For ZrGa6W (C2/m), we vary the biaxial strain in the (010) plane until the in-plane stress matches 2.5 GPa within 0.3 GPa. All runs use MACE-MPA-0 in MACE. The available settings are limited to -2, -1, +1 and +2 %.

A first run at -2 % gives a value of -3.4 GPa. So far the result is too low. From physics, more stretching needs more tensile stress. This points to -1 %, and the run gives -1.6 GPa.

The last two runs define a straight line that meets the target at about +1.3 %. We therefore calculate at +1 %, the nearest option, which gives 1.4 GPa. A straight line through the last two runs reaches the target at about +1.7 %. The nearest available setting is +2 %, which gives 2.7 GPa. The result meets the target of 2.5 GPa within the tolerance, so the search stops after four runs.